## Tuning the minimum direct gap of CdS (wurtzite) by thickness of a film with (10-10) faces

Sought: the thickness of a film with (10-10) faces at which CdS (wurtzite) has a minimum direct gap of 1.332 eV, within 0.030 eV. Calculated with PBE in Quantum ESPRESSO. No settings other than 3.6, 7.3, 10.9 and 14.6 Å are available for runs.

A first run at 10.9 Å yields 1.425 eV. The result lies above the target, and a single run gives no direction. The run at 7.3 Å gives 1.588 eV. Wrong direction. The next run, at 14.6 Å on the other side, gives 1.329 eV. That is close enough to the target, so the search stops here.